### Search for the biaxial strain in the (10-10) plane that gives Si2GeSn (R3m) a target mean nearest-neighbour distance

At which biaxial strain in the (10-10) plane does Si2GeSn (R3m) have a mean nearest-neighbour distance of 2.483 Å? A deviation of up to 0.002 Å is accepted. The search uses GFN1-xTB calculations run in tblite 0.8.0. No runs can be made at settings other than -3, -1.5, 0, +1.5 and +3 %.

At 0 %, the first run gives 2.471 Å. Status: the value is too low. Known relation: stretching a crystal usually moves its atoms apart. Next setting: +3 %. Result: 2.490 Å. A straight line through the last two runs reaches the target at about +1.9 %. The nearest available setting is +1.5 %. It gives 2.482 Å. This lies within the tolerance. The search ends after three runs.